The aim is to find which of 14 films with (100) faces that contain selenium has an electron affinity of 3.786 eV, to within 0.070 eV. The electron affinity is calculated for one candidate at a time with PBEsol in the unnamed code. The candidates and their band gap, as obtained in earlier calculations, are tabulated below.

```
candidate,crystal structure,film,band gap (eV)
Sn2Pb3Te4Se(100),I4mm,8.9 Å,0.426
GaInAg2Se4(100),I-4,15.0 Å,0.407
Ag2HgGeSe4(100),I-42m,14.7 Å,0.528
Sr5TeSe4(100),I4/m,9.9 Å,1.990
Zn4CdTeSe4(100),Imm2,8.2 Å,1.547
NaLiAl2Se4(100),C222_1,9.1 Å,1.166
Zn3Hg2Se5(100),Imm2,8.2 Å,1.191
CsErSe4(100),P4/nbm,6.1 Å,0.155
Mg2CdSeS2(100),Cmc2_1,12.3 Å,2.516
Mg2ZnSe2S(100),Cmc2_1,12.3 Å,2.575
Cd3Hg2SeS4(100),I-4m2,6.3 Å,1.033
Bi2Se3(100),Pnma,11.7 Å,0.943
Zr5Ti5Se2O18(100),–,"10 Å, Se at the surface",2.118
SnPb2Se3(100),Immm,8.5 Å,0.820
```

Previous results show a tendency, within films with (100) faces that contain selenium, for a larger band gap to go with a smaller electron affinity. This informs the order in which candidates are examined. CsErSe4(100) is taken first, and its electron affinity is 4.526 eV. With the value above the target, a candidate with a larger band gap is needed, and Bi2Se3(100) (0.943 eV) gives 4.350 eV. This is too high, so a crystal with a larger band gap comes next: Zn4CdTeSe4(100), whose band gap is 1.547 eV. It gives 3.872 eV. The result lies above the target. The next choice, Sr5TeSe4(100), has a larger band gap of 1.990 eV and gives 2.431 eV. The search ends without a match. Judging by the results so far and the rule used to guide the search, the sought crystal should have a band gap between 1.547 eV and 1.990 eV, yet none of the untried candidates falls within that range. The closest result was that of Zn4CdTeSe4(100), at 3.872 eV.